For GaS (R-3m), the pressure giving a minimum direct gap of 2.099 eV, within 0.003 eV, is located through r2SCAN+D3(BJ) calculations in VASP. The available settings are limited to 0, 1, 2 and 4 GPa. No other values can be run.

The first run, at 0 GPa, gives 2.092 eV.

The opening run at the end of the available range fell short of the target. With one side excluded, 2 GPa is tried next. It gives 2.147 eV.

The target lies between the results at 0 GPa and 2 GPa. The next run, at 1 GPa, gives 2.100 eV.

The result lies within the tolerance, and no further runs are needed.

Between the runs, interpolation gives about 0.88 GPa for exactly 2.099 eV.

For reference, the runs described above are tabulated below in chronological order.

| pressure (GPa) | minimum direct gap (eV) |
|---|---|
| 0 | 2.092 |
| 2 | 2.147 |
| 1 | 2.100 |